Searching among single layers that contain sulfur for a crystal with a chosen electron affinity

The aim is to find which of 11 single layers that contain sulfur has an electron affinity of 4.780 eV, within 0.050 eV, calculating one candidate at a time with HSE06@PBE in GPAW 26.7.0. As input, the calculations used structures previously relaxed with r2SCAN. From earlier calculations, band gap is already known for each candidate:

| candidate | band gap (eV) |
|---|---|
| In3TeSeS | 2.15 |
| Ga3TeSeS | 2.51 |
| PbS | 2.32 |
| Ga8Te2Se5S | 2.55 |
| Al4Se3S | 2.70 |
| Al3TeSeS | 2.54 |
| ZrHfS4 | 2.20 |
| Zr3PtSeS7 | 1.55 |
| AlGa3In4Se2S6 | 2.75 |
| Zr4SeS7 | 2.05 |
| GeBiSbS4 | 1.06 |

Guiding the choice is a rule from earlier results for single layers that contain sulfur: as band gap rises, electron affinity mostly falls. The first candidate is Al4Se3S, with an electron affinity of 3.613 eV. Since the result is too low, Zr4SeS7 is chosen next for its smaller band gap of 2.05 eV, and it gives 4.802 eV. This crystal is the one that was looked for, and the search ends here.